To find a crystal with a surface energy of 1.625 J/m², within 0.040 J/m², candidates from a set of 11 films that contain indium are calculated one by one. The calculations use PET-OMat-S+D3(BJ) in UPET 0.3.1.

Previous calculations provide the mean nearest-neighbour distance of each candidate. They are summarised in the table below.

```json
[
  {"candidate": "GaInSbAs(11-20)", "crystal structure": "R3m", "film": "8.6 Å", "mean nearest-neighbour distance (Å)": 2.5557},
  {"candidate": "Lu2In3N5(001)", "crystal structure": "Immm", "film": "8.3 Å", "mean nearest-neighbour distance (Å)": 2.2911},
  {"candidate": "In2AsP(110)", "crystal structure": "I-42d", "film": "12.9 Å", "mean nearest-neighbour distance (Å)": 2.5681},
  {"candidate": "In4AsP2N(11-20)", "crystal structure": "R3m", "film": "4.1 Å", "mean nearest-neighbour distance (Å)": 2.3699},
  {"candidate": "AlInAsP(11-20)", "crystal structure": "R3m", "film": "6.1 Å", "mean nearest-neighbour distance (Å)": 2.4329},
  {"candidate": "GaInN2(11-20)", "crystal structure": "P3m1", "film": "5.0 Å", "mean nearest-neighbour distance (Å)": 1.9521},
  {"candidate": "AlGaIn3As5(010)", "crystal structure": "Cm", "film": "6.3 Å", "mean nearest-neighbour distance (Å)": 2.5269},
  {"candidate": "In2Ge2O7(110)", "crystal structure": "C2/m", "film": "16.0 Å", "mean nearest-neighbour distance (Å)": 1.8369},
  {"candidate": "InAgS2(110)", "crystal structure": "I-42d", "film": "8.2 Å", "mean nearest-neighbour distance (Å)": 2.4519},
  {"candidate": "AlGaInP3(010)", "crystal structure": "Cm", "film": "8.0 Å", "mean nearest-neighbour distance (Å)": 2.3751},
  {"candidate": "YSc3InN5(110)", "crystal structure": "I4mm", "film": "6.9 Å", "mean nearest-neighbour distance (Å)": 2.2210}
]
```

Within films that contain indium, previous results show an opposite trend between the two properties: as the mean nearest-neighbour distance increases, the surface energy mostly decreases. The next candidate is chosen with this in mind. The first candidate is InAgS2(110), and its surface energy comes out as 0.556 J/m². The last result is too low, so a crystal with a smaller mean nearest-neighbour distance is next: GaInN2(11-20), whose mean nearest-neighbour distance is 1.9521 Å. It gives 1.644 J/m². The search stops here, since this crystal is the one that was looked for.